# Finding the pressure that gives NbWO4 (Cmmm) a chosen density

This section follows a search for the pressure at which the density of NbWO4 (Cmmm) equals 8.209 g/cm³ within 0.009 g/cm³, using PBE in GPAW. The calculations can only be run at the following settings: 0, 2, 4 and 6 GPa.

The first run, at 4 GPa, gives 8.267 g/cm³. Our current result is too high. We know from physics that pressure raises the density. This points to 2 GPa as the next setting, and the calculation gives 8.206 g/cm³. The result therefore meets the target of 8.209 g/cm³ within the tolerance, and we end the search. Interpolating between the calculated points gives about 2.10 GPa as the setting for exactly 8.209 g/cm³.